The task is to find, among 11 crystals of space group Pmn2_1, one with a shear modulus of 14.12 GPa within 3.00 GPa. The shear modulus is calculated with PET-MAD-S 1.6 in UPET 0.3.1, candidate by candidate. Earlier calculations give the following mean nearest-neighbour distance for the candidates:

| candidate | mean nearest-neighbour distance (Å) |
|---|---|
| In2SbP | 2.6196 |
| GaBSbN | 1.8460 |
| YNbSi2 | 2.5774 |
| IrBiS | 2.4969 |
| IrAsS | 2.3786 |
| Nb4CN3 | 2.2013 |
| HgCdTe2 | 2.8366 |
| Ag2SiSn | 2.6933 |
| IrSbS | 2.4832 |
| CsRbBa2I6 | 3.5204 |
| GaPd2Sb | 2.5872 |

For crystals of space group Pmn2_1, earlier results link a larger mean nearest-neighbour distance mostly to a lower shear modulus. The next candidate is chosen accordingly.

1. Run 1, YNbSi2: 78.29 GPa.
2. Too high. We move to a larger mean nearest-neighbour distance and take HgCdTe2 (2.8366 Å), which gives 13.46 GPa.

The target of 14.12 GPa is met, and the search ends with this crystal.